### A target band gap among crystals that contain oxygen

Using SIESTA and PBEsol, the band gap of 13 crystals that contain oxygen is calculated one candidate at a time until a value of 1.41 eV within 0.20 eV is found.

The table below lists the formation energy of each candidate, taken from earlier calculations.

| candidate | structure | formation energy (eV/atom) |
|---|---|---|
| Zn2CdO3 | I4/mmm | -1.2964 |
| CaBe3O4 | P-62c | -2.8670 |
| Na2CoSnO4 | C2/m | -1.5133 |
| ScTaPb2O6 | Amm2 | -2.5222 |
| LaLuAl2O6 | P-3m1 | -3.2391 |
| ScAl2BiO6 | I-42m | -2.7343 |
| TaPO5 | P4/nmm | -2.5886 |
| LaAl2FeO6 | Fm-3m | -2.6294 |
| SnS2O6 | Pa-3 | -1.2142 |
| MgO | wurtzite | -2.6963 |
| SiGe2SnO8 | Imm2 | -1.8498 |
| ScTaO4 | P2/c | -3.3825 |
| Sr2VFeO6 | P4/mmm | -2.7446 |

The choice is guided by earlier results for crystals that contain oxygen, in which a higher formation energy mostly came with a smaller band gap.

A value of 4.07 eV is calculated for the first candidate, ScTaO4. With the result too high, SiGe2SnO8 is calculated next, as its formation energy of -1.8498 eV/atom is higher. The value obtained is 1.52 eV. This is the crystal that was looked for. The search is concluded after two runs.